We searched for the strain along [111] under uniaxial stress that brings the uniaxial stress of BaZrO3 (cubic perovskite) to -5.36 GPa within 0.50 GPa, using PBEsol in Quantum ESPRESSO 7.5. The possible settings are -2.4, -1.2, +1.2 and +2.4 %, and no others.

First result: 5.11 GPa, at +2.4 %.

Because more stretching needs more tensile stress, a result that is too high points to -1.2 %. That run gives -2.69 GPa.

A linear estimate from the last two runs puts the target at about -2.4 %, so we run the closest setting, -2.4 %, and get -5.47 GPa.

The result is within tolerance, which ends the search after three runs.

Every run, listed in the order it was made:

```json
[
  {"strain (%)": 2.4, "uniaxial stress (GPa)": 5.11},
  {"strain (%)": -1.2, "uniaxial stress (GPa)": -2.69},
  {"strain (%)": -2.4, "uniaxial stress (GPa)": -5.47}
]
```